We want the biaxial strain in the (001) plane at which Zr2TiPdSi4 (Pm) has a mean nearest-neighbour distance of 2.488 Å, give or take 0.003 Å. The runs below use PBE in GPAW 26.7.0. For this one, runs can be done at -3.6, -2.4, -1.2 and 0 % and nowhere in between.

I started at −3.6 %, which gives 2.471 Å. The value so far is too low. Since stretching a crystal usually moves its atoms apart, the next setting to try is −1.2 %, and that gives 2.507 Å. A linear estimate from the last two runs says about −2.5 %. So the next run is at −2.4 %, the nearest available, giving 2.488 Å. The result is within the tolerance around the target, which ends the search after three runs.